# Selecting one of the crystals that contain cadmium by its formation energy

The search covers 13 crystals that contain cadmium. Target: a formation energy of -0.710 eV/atom, within 0.030 eV/atom. Each run is one PET-MAD-S 1.6+D3(BJ) calculation in UPET 0.3.1 for one candidate. We already know the volume per atom of every candidate from earlier calculations. Here they are.

\begin{tabular}{lrr}
\hline
candidate & structure & volume per atom (Å³) \\
\hline
Cd5Se2S3 & R3m & 26.3 \\
CdAg2GeTe4 & I-42m & 31.7 \\
Mg3Cd5Te8 & Amm2 & 33.9 \\
ZnCd3S4 & P-43m & 23.4 \\
MgCd4Se4S & Imm2 & 27.1 \\
Cd4HgTe5 & Imm2 & 34.6 \\
AlCd2AgSe4 & I-42m & 26.2 \\
Cd3HgS4 & Pm & 25.2 \\
Rb2CdCl2F2 & P4/mmm & 26.7 \\
Cd2TeSe & P3m1 & 31.4 \\
Zn2Cd3Te5 & R3m & 31.8 \\
CdCl2 & fluorite & 22.7 \\
Zn2CdHgS4 & R3m & 22.2 \\
\hline
\end{tabular}

In crystals that contain cadmium, volume per atom and formation energy mostly rise together: a larger volume per atom goes with a higher formation energy. Earlier results show this, and we use it here.

The first candidate is Zn2CdHgS4. Its formation energy comes out at -0.775 eV/atom.

The result is below the target. Next: a crystal with a larger volume per atom, namely ZnCd3S4 (23.4 Å³). Result: -0.899 eV/atom.

The result for ZnCd3S4 moved away from the target. This goes against the rule of thumb. So volume per atom is not all that counts. The search goes on. Since the result is too low, we choose a crystal with a larger volume per atom. This is Cd3HgS4, at 25.2 Å³. Its result is -0.709 eV/atom.

So the search ends with this crystal, close enough to -0.710 eV/atom.